Question: at which biaxial strain in the (11-20) plane does the volume per atom of ZrN (NiAs type) reach 11.99 Å³, within 0.02 Å³? We answer this with PET-MAD-S 1.6 calculations in UPET. Runs are only possible at -1.5, -1, -0.5 and 0 %.

We start at -0.5 %. The result is 11.93 Å³. The search stands at a value that is too low. It is known that stretching a crystal usually gives it more volume. Following that, the next setting is 0 %. It gives 12.02 Å³. None of the available settings hits the target of 11.99 Å³. It sits between the results for the adjacent settings -0.5 % and 0 %. Both are outside the tolerance. Of the two, 0 % is closer, with 12.02 Å³. Linear interpolation reaches the target at about -0.17 %.